With MACE-MPA-0 in MACE, the transverse speed of sound of 14 crystals that contain tantalum is calculated in turn to find one within 0.08 km/s of 3.93 km/s.

The mean atomic mass of each candidate is already known:

| candidate | mean atomic mass (u) |
|---|---|
| Li2TaSbO6 (R-3) | 41.26 |
| ScTaO4 (I-4m2) | 48.32 |
| Ta5V5N12 (P321) | 60.34 |
| Ta3CoPd2Ge3 (Amm2) | 114.72 |
| Zr2HfTaO8 (C222) | 55.82 |
| TaCrN (P4/nmm) | 82.32 |
| Lu2TaNbO8 (C2) | 62.65 |
| Ta2Ag (CdI2 type) | 156.59 |
| Ta2AgAu (Pmmm) | 166.69 |
| TaVSi2 (R-3m) | 72.02 |
| TaNb2VC2N2 (Pm) | 58.72 |
| YTaGe2 (Pmc2_1) | 103.78 |
| TaV4CN4 (P3m1) | 45.28 |
| TaVP2 (Imm2) | 73.46 |

Earlier results for crystals that contain tantalum show that those with a higher mean atomic mass mostly have lower values of transverse speed of sound. This guides the choice.

The first result, for ScTaO4, is 3.06 km/s.

Too low. Moving to a lower mean atomic mass, the next candidate is Li2TaSbO6 (41.26 u), which yields 3.90 km/s.

Being close enough to 3.93 km/s, this crystal ends the search.